Target: an entropy at 298 K of 17.04 J/(K·mol of atoms), within 1.00 J/(K·mol of atoms). The candidates are 16 crystals that contain nitrogen. Their entropy at 298 K is calculated one by one with PBEsol in VASP. The volume per atom of every candidate is known from earlier calculations. It is listed below.

| candidate | structure | volume per atom (Å³) |
|---|---|---|
| Sr2BrN | R-3m | 23.875 |
| GaIn2N3 | P-3m1 | 11.513 |
| AlGa2N3 | I-4m2 | 11.062 |
| Al2GaN3 | I-4m2 | 10.771 |
| InBPN | R3m | 13.739 |
| Zr2TiN3 | I4/mmm | 11.105 |
| HfTi2CN2 | I4/mmm | 10.356 |
| VN | WC type | 8.357 |
| Zr2HfN3 | I4/mmm | 11.651 |
| Y2ScGaN4 | R-3m | 12.263 |
| La3InN | Pm-3m | 25.968 |
| InB2N3 | P3m1 | 8.690 |
| ScGaIn2N4 | R-3m | 11.454 |
| Ga2InN3 | P3m1 | 12.705 |
| Y3GaN4 | P-4m2 | 16.037 |
| GaInN2 | I-42d | 13.275 |

Among crystals that contain nitrogen, a larger volume per atom mostly goes with a higher entropy at 298 K. Earlier results show this. The choice of candidate follows from it. A first calculation for GaIn2N3 gives 23.67 J/(K·mol of atoms). Too high. The next pick is VN, whose volume per atom is smaller, at 8.357 Å³. The result is 10.28 J/(K·mol of atoms). The last two results define a straight line. It reaches the target at a volume per atom of roughly 9.950 Å³. HfTi2CN2, at 10.356 Å³, is the nearest remaining crystal. It yields 17.95 J/(K·mol of atoms). This crystal is the one sought. The search ends.